This search determines the strain along [010] under uniaxial stress that brings the density of Ga6Bi5Sb (Cm) to 7.048 g/cm³ (tolerance 0.008 g/cm³). Each run is a PET-MAD-S 1.6 calculation in UPET 0.3.1. Runs are available only at -4.5, -3, -1.5 and 0 %.

A first calculation at 0 % yields 6.944 g/cm³. Because stretching a crystal usually lowers its density, a value that is too low calls for a move toward -1.5 %. That run gives 6.992 g/cm³. A linear estimate from the last two runs puts the target near -3.2 %. The closest setting available is -3 %, and it yields 7.046 g/cm³. This is within the tolerance, and the search ends.

The complete set of runs, in the order they were made, appears in the table below.

| strain (%) | density (g/cm³) |
|---|---|
| 0 | 6.944 |
| -1.5 | 6.992 |
| -3 | 7.046 |